Using the pressure to reach a given mean nearest-neighbour distance for ZrHf2SnO8 (Cmmm)

At what pressure does the mean nearest-neighbour distance of ZrHf2SnO8 (Cmmm) reach 2.0968 Å, to within 0.0010 Å? We answer this with calculations using PBE in VASP. Calculations can only be run at the following settings: 0, 1.5, 3 and 6 GPa.

The first run, at 1.5 GPa, gives 2.0912 Å. Our value is too low. It is known that pressure usually brings the atoms closer together, so the search continues with 0 GPa. This gives 2.0970 Å. As this falls within the tolerance, we stop the search, having made two runs in total. An interpolation between the runs suggests that the value would be exactly 2.0968 Å at roughly 0.05 GPa.